## The pressure at which MnNi6Pt (P4/mmm) reaches the target maximum atomic spin moment

For MnNi6Pt (P4/mmm), the maximum atomic spin moment is to be brought to 3.018 μB, within 0.030 μB, by varying the pressure. Calculations with PBE in Quantum ESPRESSO supply the values. Runs can be performed at 0, 5, 10 and 20 GPa and at no other settings.

Starting at 10 GPa, the calculation returns 3.075 μB. A second point is needed, as the first is too high and says nothing about the trend. At 20 GPa the value is 2.915 μB. The target of 3.018 μB falls between the results of the neighbouring settings 10 GPa and 20 GPa. Both results lie outside the tolerance, so no setting is found. Of the two, 10 GPa comes closest, with 3.075 μB. Interpolating linearly gives about 13.6 GPa.